At which biaxial strain in the (0001) plane does the density of AlIn2B5N8 (P3m1) reach 5.09 g/cm³, within 0.01 g/cm³? MACE-MPA-0 calculations in MACE answer this. Only the settings -2, -1, 0, +1 and +2 % can be computed.

Run one, at +2 %: 4.97 g/cm³. The value so far is too low. Since stretching a crystal usually lowers its density, the next run uses 0 %, which gives 5.09 g/cm³. That result meets the target of 5.09 g/cm³ within the tolerance. The search stops after two runs.